To find which of 12 crystals of space group C2/m reaches a mean nearest-neighbour distance of 1.85 Å, to within 0.04 Å, the candidates go through PBEsol calculations in Quantum ESPRESSO 7.5 one at a time.

We already have the mean atomic mass of each crystal, as listed here.

| candidate | mean atomic mass (u) |
|---|---|
| SiGe3O8 | 31 |
| La4Y2O9 | 58 |
| V2Mn2O7 | 29 |
| Nb4V2C3N3 | 46 |
| Zr2W3Si4 | 94 |
| InAlN2 | 42 |
| K6TeC | 47 |
| W2Mo3 | 131 |
| NaCu3S2 | 46 |
| Mg3ZnSe4 | 57 |
| La2MnSnO6 | 55 |
| TaAlO4 | 45 |

A pattern from earlier results for crystals of space group C2/m helps here: those whose mean atomic mass is higher mostly have a mean nearest-neighbour distance that is larger.

1. The first candidate is Mg3ZnSe4, with a mean nearest-neighbour distance of 2.68 Å.
2. The result lies above the target. We move to a crystal with a lower mean atomic mass, SiGe3O8 (31 u), and get 1.83 Å.

That matches the target of 1.85 Å within the tolerance, so the search ends with this crystal.